The question is which of 11 crystals of space group R-3m reaches a basal-plane thermal expansion coefficient at 300 K of 9 ×10⁻⁶/K to within 1 ×10⁻⁶/K. Candidates are calculated one after another with LDA in VASP. Earlier calculations give the following values of shear modulus for the candidates.

```
candidate  shear modulus (GPa)
CuScO2                      47
CdGeN2                      89
NaYSe2                      29
NaYS2                       35
Ca2PI                       26
Ba2NCl                      22
NaCoO2                     102
Sr2NCl                      35
ZnGeN2                     111
NaInO2                      64
Ca2AsI                      24
```

For crystals of space group R-3m, previous results show that the basal-plane thermal expansion coefficient at 300 K is mostly smaller where the shear modulus is higher. The next candidate is chosen with this in mind. The first candidate is Sr2NCl, and its basal-plane thermal expansion coefficient at 300 K comes out at 13 ×10⁻⁶/K. Too high. Moving to a higher shear modulus, the search takes NaInO2, whose shear modulus is 64 GPa, and obtains 9 ×10⁻⁶/K. The result matches the target of 9 ×10⁻⁶/K, so this crystal is the one looked for, found after two runs.